At which pressure does LiNbS2 (P6_3/mmc) reach a static permittivity of 15.0, within 0.1? This is determined by calculations with PBE in VASP. Runs exist for 0, 2, 4 and 8 GPa only. Other settings are not covered.

At 0 GPa, the first calculation yields 15.4. After the first run, at a boundary setting, the value exceeded the target. The search continues on the one remaining side with 4 GPa, which yields 14.7. Fitting a straight line to the last two results puts the target near 2.3 GPa. The run at 2 GPa, the closest available setting, gives 15.0. This is within the tolerance, and the search ends.

The following table lists every run described above, in order of execution.

\begin{tabular}{lr}
\hline
pressure (GPa) & static relative permittivity \\
\hline
0 & 15.4 \\
4 & 14.7 \\
2 & 15.0 \\
\hline
\end{tabular}